# Finding the pressure that gives Ti3Nb2N5 (R-3m) the wanted lattice parameter c

Here we search for the pressure that gives Ti3Nb2N5 (R-3m) a lattice parameter c of 37.5882 Å, within 0.0200 Å. Each run is a calculation with PBE in CP2K 2026.2. For this question, the runs are limited to 0, 3, 6 and 12 GPa. Other settings cannot be computed here.

The first run, at 12 GPa, gives 37.3610 Å.

The current result is too low. We can use what we know, namely that pressure usually shortens the lattice parameters, to pick 3 GPa as the next setting. It gives 37.6943 Å.

Following a straight line through the last two runs, the target should be at about 5.9 GPa. So we try 6 GPa, the nearest available setting, and get 37.5784 Å.

That is close enough to the target of 37.5882 Å, so the search stops here after three runs.

To sum up, this table shows each run we made, in the same order as in the text.

| pressure (GPa) | c (Å) |
|---|---|
| 12 | 37.3610 |
| 3 | 37.6943 |
| 6 | 37.5784 |